The aim is to find, among 10 crystals that contain gallium, a crystal whose mean nearest-neighbour distance is 2.89 Å within 0.02 Å. Each candidate is calculated in turn with r2SCAN in the unnamed code.

The table gives the mean atomic mass, already known, for every candidate.

| candidate | structure | mean atomic mass (u) |
|---|---|---|
| AlGa2As3 | I-4m2 | 65 |
| AlGaCu2Se2O2 | C2 | 52 |
| Al4GaP5 | I-4 | 33 |
| Ga6SbAs2P3 | Pm | 65 |
| GaInTe2 | I222 | 110 |
| Ga3Ag2 | P-3m1 | 85 |
| TaGa3 | I4/mmm | 98 |
| GaInN2 | R-3m | 53 |
| ScAl2GaAs4 | P4/mmm | 59 |
| AlGaAsP | I2_12_12_1 | 51 |

Within crystals that contain gallium, mean atomic mass and mean nearest-neighbour distance mostly rise together in earlier results, with a higher mean atomic mass giving a larger mean nearest-neighbour distance. This guides which candidate comes next.

The search starts with AlGa2As3, which gives 2.45 Å.

Since the value is too low, GaInTe2 follows, with its higher mean atomic mass of 110 u. The result is 2.89 Å.

This crystal meets the target within the tolerance, which ends the search.